At which biaxial strain in the (001) plane does the strain normal to the plane of KFeSe2 (C2/c) reach -1.1 %? A deviation of 0.1 % is allowed. The runs use PBE in VASP 6.6.1. The settings at which a calculation may be performed are restricted to -3, -1.5, +1.5 and +3 %.

The first result is 1.4 %. It comes from the run at -3 %. So far the result was too high. It is known that a crystal that is stretched in a plane usually gets thinner across it. That pointed to -1.5 % as the next setting. The run gave 0.6 %. A linear estimate puts the target near +1.7 %. The nearest setting available is +1.5 %. There the result is -0.6 %. Draw a straight line through the last two results. It meets the target near +2.8 %. The closest setting is +3 %, which gives -1.1 %. This is within the tolerance. The search ends here.